To answer at which strain along [100] under uniaxial stress the mean nearest-neighbour distance of Ta3NbC4 (I4/mmm) reaches 2.183 Å within 0.002 Å, runs with PET-MAD-S 1.6 in UPET are carried out. Within this work, runs are possible at -2.25, -1.5, -0.75 and 0 % and at no other settings.

The first run, at 0 %, gives 2.223 Å. It is known that stretching a crystal usually moves its atoms apart. With the present value too high, the next run therefore uses −0.75 %, which yields 2.213 Å. The direction was right but the step too small, so the run continues further at −1.5 %, which yields 2.200 Å. A straight line through the last two runs reaches the target at about −2.48 %. The nearest available setting is −2.25 %, and it gives 2.183 Å. Here the tolerance is met, and the search stops after four runs in total.